The biaxial strain in the (100) plane needed for a target mean nearest-neighbour distance in Sc3In2N5 (Immm)

We want the biaxial strain in the (100) plane at which Sc3In2N5 (Immm) has a mean nearest-neighbour distance of 2.2347 Å, to within 0.0020 Å. To find it we run PET-MAD-S 1.6 in UPET at several settings. Only -1.5, 0, +1.5 and +3 % are available as settings for a run.

At 0 % the result is 2.2555 Å.

The current result is too high. It helps to recall that stretching a crystal usually moves its atoms apart. Following that, we moved to -1.5 %, with a result of 2.2352 Å. This is close enough to the target of 2.2347 Å, and the search stops after two runs.